# Determination of the strain along [001] under uniaxial stress at which Cu5Au3Sn8 (Pm) attains a target mean nearest-neighbour distance

To locate the strain along [001] under uniaxial stress giving a mean nearest-neighbour distance of 2.6349 Å (within 0.0020 Å) for Cu5Au3Sn8 (Pm), a series of PBEsol calculations was run in the unnamed code. The grid of settings comprised 0, +1, +2 and +3 % only.

The initial setting was +3 %, giving 2.6459 Å.
The result was too high. It is known that stretching a crystal usually moves its atoms apart. The search therefore moved to +2 %, and this run gave 2.6339 Å.
This agreed with the target of 2.6349 Å within the tolerance, and no more runs were needed after two runs.
An interpolation of the results indicated that exactly 2.6349 Å would be obtained at roughly +2.08 %.